Finding the strain along [001] under uniaxial stress at which CsSnI3 (cubic perovskite) reaches a given uniaxial stress

Here it is shown how the strain along [001] under uniaxial stress can be found at which the uniaxial stress of CsSnI3 (cubic perovskite) equals −0.3 GPa to within 0.1 GPa. Each run is a calculation with SevenNet-l3i5 in SevenNet. Runs are restricted to a fixed set of settings, namely -2, -1, +1 and +2 %.

First, the calculation is run at +2 %, giving 0.6 GPa. So far the result is too high. It is known that more stretching needs more tensile stress. Accordingly, +1 % is tried next, and 0.3 GPa is obtained.

From the last two runs, a straight line gives about −1.0 % for the target. The closest available setting, −1 %, is chosen, and −0.3 GPa is found. The difference from the target, −0.3 GPa, is now within the tolerance, so the search can be ended.